This section looks for the biaxial strain in the (010) plane that gives LaLuAl2O6 (Pmma) a mean nearest-neighbour distance of 1.944 Å, within 0.002 Å. All runs use PBE in VASP 6.6.1. Calculations are available only at -3.6, -2.4, -1.2 and 0 %.

A first calculation at 0 % yields 1.989 Å. A result that is too high calls for a change of setting. The change is chosen because stretching a crystal usually moves its atoms apart. -1.2 % is taken next. It yields 1.974 Å. A linear estimate from the last two runs puts the target near -3.6 %. The closest setting that can be used is -3.6 %. The run there gives 1.943 Å. The target of 1.944 Å is reached within the tolerance. The search ends after three runs.

Below, each run appears as one row. The rows follow the order in which the runs were made.

| strain (%) | mean nearest-neighbour distance (Å) |
|---|---|
| 0 | 1.989 |
| -1.2 | 1.974 |
| -3.6 | 1.943 |